## Finding the pressure at which AlInAs2 (R3m) reaches a target maximum zone-centre phonon frequency without LO shift

We determine at what pressure the maximum zone-centre phonon frequency without LO shift of AlInAs2 (R3m) comes to 369.40 cm⁻¹ within a tolerance of 2.00 cm⁻¹. The calculations are carried out with PBEsol in VASP 6.6.1. Runs are available at 0, 2, 4 and 8 GPa and at no other setting.

The first run, at 0 GPa, gives 347.03 cm⁻¹. The extreme setting used in the first run produced a value that was too low, which leaves only one side of the range open. The run with 2 GPa follows and gives 358.63 cm⁻¹.

A straight line through the last two runs reaches the target at about 3.9 GPa. The nearest available setting is 4 GPa, and there the calculation gives 369.26 cm⁻¹. That is close enough to the target, so the search stops at this point, having taken three runs.